I want to know at what biaxial strain in the (0001) plane the mean nearest-neighbour distance of GaInSe2 (P6_3mc) comes to 2.5687 Å, within 0.0007 Å, and I determine this from rev-vdW-DF2 calculations run in VASP 6.6.1. Only the following settings can be run: -1.5, -1, -0.5 and 0 %.

The first run, at 0 %, gives 2.5817 Å. Status: the value is too high. From physics, stretching a crystal usually moves its atoms apart. I therefore ran -1 % next, which returned 2.5729 Å. The straight line through the last two results meets the target at about -1.48 %. At -1.5 %, the closest setting, the result is 2.5684 Å. This is close enough to the target of 2.5687 Å, and the search ends after three runs.